# Search among crystals of space group Cm for a given volume per atom

Among 13 crystals of space group Cm, we search for one with a volume per atom of 12.25 Å³, within 0.70 Å³. Candidates are calculated one at a time with PBE in the unnamed plane-wave code. The candidates, with their known mean atomic mass:

```
candidate,mean atomic mass (u)
SiSn11,111
Al5NiCu4,45
AlGaIn2Se6,80
NiCuAgPd,84
In8AsN7,68
ScAl3Ga2N6,29
Sc2AlGa3N6,34
AlGa2InSb3As,90
Pd5Pt3Si8,84
InAgHg2Se4,117
Al3In2CuO8,36
Zn5FeO6,40
SiGeSn,73
```

Earlier results for crystals of space group Cm show that those with a higher mean atomic mass mostly have a larger volume per atom, which guides the choice.

The search begins with Pd5Pt3Si8, at 15.18 Å³. Since the value exceeds the target, In8AsN7 follows, with a lower mean atomic mass (68 u) and a result of 17.42 Å³. The rule of thumb fails for In8AsN7, whose result moved away from the target. So the mean atomic mass alone does not determine the outcome. The search continues. To lower the result, Zn5FeO6 is chosen for its lower mean atomic mass of 40 u. It gives 12.41 Å³. Zn5FeO6 meets the target with 12.41 Å³, after three runs.